Picking from crystals of two elements by density

The aim is a crystal with a density of 8.623 g/cm³, within 0.200 g/cm³, chosen from 14 crystals of two elements. Candidates are calculated one by one with optB88-vdW in SIESTA 5.4.2. For every candidate the mean atomic mass is known in advance, as the following table shows.

```
candidate            mean atomic mass (u)
GeTe (rock salt)                      100
SbSe2 (C2/c)                           93
V2Co (antifluorite)                    54
MgAg3 (Cu3Au type)                     87
GaP (P6_3/mmc)                         50
BP (P6_3/mmc)                          21
NbN (wurtzite)                         53
Si3C (Fmm2)                            24
SnPb (I-4m2)                          163
ZrS (P4/nmm)                           62
Ag2B (Pnnm)                            76
CdTe (zinc blende)                    120
Y2O3 (P-3m1)                           45
InP (zinc blende)                      73
```

For crystals of two elements, I know from earlier results that the density mostly rises with the mean atomic mass. Where I need a higher density, I pick a candidate whose mean atomic mass is higher. Starting with BP, I get 2.120 g/cm³. That is too low, so I turn to a crystal with a higher mean atomic mass: SnPb, at 163 u. It gives 8.559 g/cm³. That meets the target 8.623 g/cm³ within the tolerance, so the search ends with this crystal.